Matching of a target effective electron mass within a set of crystals that contain barium

Among 8 crystals that contain barium, the one with an effective electron mass of 0.22 mₑ, within 0.05 mₑ, is sought. The effective electron mass is calculated for one candidate at a time with PBEsol in CP2K 2026.2. Structural relaxation was carried out with r2SCAN before the calculations reported here.

Earlier calculations provide the band gap of every candidate, as summarised in the table below.

```
candidate            band gap (eV)
BaZrAl2O6 (I-42m)              3.0
BaHfSn2O7 (Imma)               2.3
Ba3TiSn2O9 (P4/mmm)            1.3
BaHfTi2O7 (Imma)               2.5
BaTiAl2O6 (I-42m)              1.4
BaAl2SnO6 (I-42m)              0.9
BaHfAl2O6 (I-42m)              3.4
BaSrHf2O6 (Imm2)               3.8
```

Candidates were chosen with reference to earlier results for crystals that contain barium, which show that a larger band gap mostly goes with a larger effective electron mass. The search is started with BaHfAl2O6, which gives 1.58 mₑ. This result is too high, so a crystal with a smaller band gap is taken next: Ba3TiSn2O9, with a band gap of 1.3 eV. It gives 0.23 mₑ. This is within the tolerance of the target, 0.22 mₑ, and this crystal is therefore identified as the one sought. The search ended after two runs.